## A crystal with the target maximum gap near the Fermi level among point defects in crystals that contain cadmium

Among 15 point defects in crystals that contain cadmium, I searched for one with a maximum gap near the Fermi level of 0.244 eV, to within 0.040 eV, calculating candidates one by one with PBE in GPAW 26.7.0. For reference, here is the distance to the site's neighbours of every candidate from earlier calculations.

```json
[
  {"candidate": "MgCd5Te3S3", "crystal structure": "Pm", "defect": "20% Al", "mean distance to neighbours (Å)": 2.6059},
  {"candidate": "ZnCdTe2", "crystal structure": "P3m1", "defect": "12.5% As", "mean distance to neighbours (Å)": 2.5753},
  {"candidate": "Zn2Cd4Te3Se3", "crystal structure": "Cm", "defect": "25% Al", "mean distance to neighbours (Å)": 2.5863},
  {"candidate": "ZnCdTeSe", "crystal structure": "R3m", "defect": "Cl-doped, cell of 28 atoms", "mean distance to neighbours (Å)": 2.7878},
  {"candidate": "Zn2CdSe3", "crystal structure": "P3m1", "defect": "12.5% Al", "mean distance to neighbours (Å)": 2.4889},
  {"candidate": "CdS", "crystal structure": "P6_3mc", "defect": "12.5% B", "mean distance to neighbours (Å)": 2.4659},
  {"candidate": "HfAl2CdO6", "crystal structure": "P-3m1", "defect": "Ag-doped, cell of 40 atoms", "mean distance to neighbours (Å)": 2.3381},
  {"candidate": "Cd2SeS", "crystal structure": "P3m1", "defect": "25% Sb", "mean distance to neighbours (Å)": 2.8909},
  {"candidate": "ZnCd2SeS2", "crystal structure": "Imm2", "defect": "10% In", "mean distance to neighbours (Å)": 2.5693},
  {"candidate": "ZnCd3Se4", "crystal structure": "P-43m", "defect": "Ga-doped, cell of 32 atoms", "mean distance to neighbours (Å)": 2.5267},
  {"candidate": "CdPtF6", "crystal structure": "R-3", "defect": "Bi-doped, cell of 32 atoms", "mean distance to neighbours (Å)": 2.1649},
  {"candidate": "MgZnCdS3", "crystal structure": "P3m1", "defect": "Hg-doped, cell of 36 atoms", "mean distance to neighbours (Å)": 2.5592},
  {"candidate": "CdTe", "crystal structure": "R3m", "defect": "25% Cl, +1% biaxial strain in the (111) plane", "mean distance to neighbours (Å)": 2.8412},
  {"candidate": "CdSe", "crystal structure": "wurtzite", "defect": "5.56% I", "mean distance to neighbours (Å)": 3.0642},
  {"candidate": "Li2CdGeSe4", "crystal structure": "I-42m", "defect": "Zn-doped, cell of 40 atoms", "mean distance to neighbours (Å)": 2.5201}
]
```

In earlier results for point defects in crystals that contain cadmium, the distance to the site's neighbours and the maximum gap near the Fermi level mostly move in opposite directions, with a larger distance to the site's neighbours usually meaning a smaller maximum gap near the Fermi level. This guides my choice.

I start with CdTe with 25% Cl, which gives 0.487 eV. To bring the value down I go to a larger distance to the site's neighbours: Cd2SeS with 25% Sb at 2.8909 Å gives 0.239 eV. So this is the one, found after two runs.